## Which of the crystals with the zinc-blende structure has the minimum direct gap we are after?

In this exercise, we search 11 crystals with the zinc-blende structure for one with a minimum direct gap of 8.7 eV, to within 0.3 eV. Each candidate is calculated separately with SCAN in VASP. Each candidate comes with a known mean atomic mass, shown in this table.

| candidate | mean atomic mass (u) |
|---|---|
| CdTe | 120.0 |
| MgSe | 51.6 |
| AlN | 20.5 |
| BeO | 12.5 |
| BN | 12.4 |
| BSb | 66.3 |
| GaN | 41.9 |
| HfC | 95.3 |
| TiC | 29.9 |
| ZrC | 51.6 |
| InI | 120.9 |

To choose the next candidate, we use a trend seen in earlier results for crystals with the zinc-blende structure: those with a higher mean atomic mass mostly have a smaller minimum direct gap. Our first run is for InI, which gives 2.5 eV. The result is below the target. We therefore pick a crystal with a lower mean atomic mass, GaN (41.9 u), and get 2.0 eV. This goes against the rule of thumb: GaN takes us further from the target. Clearly the mean atomic mass is not the only factor, and the search goes on. We need a higher result, which points to a lower mean atomic mass. BN, with 12.4 u, gives 9.5 eV. Drawing a straight line through the last two points, we expect the target at a mean atomic mass of about 15.5 u. We pick BeO, whose mean atomic mass of 12.5 u is nearest, and get 8.6 eV. That meets the target of 8.7 eV within the tolerance, so this is the crystal we wanted.